# The phonon-limited electron mobility at 300 K normal to the strained plane of Sr3SbN (Pm-3m) as a function of the biaxial strain in the (111) plane

Calculations with PBEsol in Quantum ESPRESSO are used to find a biaxial strain in the (111) plane for Sr3SbN (Pm-3m). At that setting, the phonon-limited electron mobility at 300 K normal to the strained plane should equal 120 cm²/(V s) within 1 cm²/(V s). The mobility also draws on other calculations: HSE06 bands from VASP, and GGA electron–phonon couplings from Quantum ESPRESSO. Runs are possible at 0, +0.8, +1.6 and +2.4 %, and at no other setting.

The first setting is 0 %. It gives 142 cm²/(V s). The value from the first run is too high. That run used the outermost setting, so nothing lies further in that direction. We therefore turn to +0.8 %, and obtain 134 cm²/(V s).

A linear estimate from the last two results points to about +2.20 %. We take the closest setting, +2.4 %, and obtain 120 cm²/(V s). This is within the tolerance. No further run is needed.